For Cu2Ag10Sn3Sb (Pm), we need the strain along [010] under uniaxial stress at which its transverse strain comes to -0.6 % within 0.1 %. We find it with r2SCAN runs in the unnamed plane-wave code. Runs can only be done at -1.6, -0.8, +0.8 and +1.6 %.

We start at +0.8 % and obtain -0.3 %. So far the result is too high. Given that a crystal that is stretched in one direction usually shrinks across it, +1.6 % is the natural next step, and it gives -0.6 %. Target reached: +1.6 % gives -0.6 %, using two runs in total.